The question is at which pressure the lattice parameter a of Sc2GeTe2Se2 (R3m) reaches 3.683 Å, within 0.004 Å. I answered it with LDA calculations in CP2K 2026.2. The runs are limited to 0, 1, 2 and 3 GPa.

I started at 0 GPa. That gives 3.737 Å. Right now the value is too high. Since pressure usually shortens the lattice parameters, I moved to 1 GPa. The value there is 3.708 Å. From the last two runs, a linear estimate gives about 1.9 GPa. The closest available choice is 2 GPa. The result there is 3.681 Å. This one is within the tolerance. The search is finished.